## Matching a desired maximum zone-centre phonon frequency without LO shift within a set of crystals of space group P-4m2 that contain phosphorus

The question here is which of 9 crystals of space group P-4m2 that contain phosphorus has a maximum zone-centre phonon frequency without LO shift of 460.0 cm⁻¹, within 7.0 cm⁻¹. The maximum zone-centre phonon frequency without LO shift is calculated one candidate at a time with MACE-MPA-0 in MACE. Earlier calculations provide the bulk modulus for every candidate, as summarised below.

| candidate | bulk modulus (GPa) |
|---|---|
| Ga3BP2N2 | 92.9 |
| Al3CuP2Se2 | 75.3 |
| Al2AsP | 91.7 |
| B2AsP | 165.9 |
| In2SbP | 49.2 |
| In2AsP | 60.9 |
| InBP2 | 80.3 |
| AlInP2 | 86.9 |
| Ga2AsP | 76.1 |

In earlier results for crystals of space group P-4m2 that contain phosphorus, crystals with a higher bulk modulus were mostly found to have a higher maximum zone-centre phonon frequency without LO shift. This is taken into account when selecting the next candidate.

For Al3CuP2Se2, the first crystal calculated, the result is 423.6 cm⁻¹.

To bring the value up, we go to a higher bulk modulus. The candidate AlInP2, at 86.9 GPa, gives 391.6 cm⁻¹.

The result for AlInP2 moved away from the target, against the rule of thumb. The bulk modulus is evidently not all that counts, and the search continues. Since the value is too low, the next candidate is Ga3BP2N2, with a higher bulk modulus of 92.9 GPa. Its result is 464.0 cm⁻¹.

The search is complete after three runs, with this crystal as the result.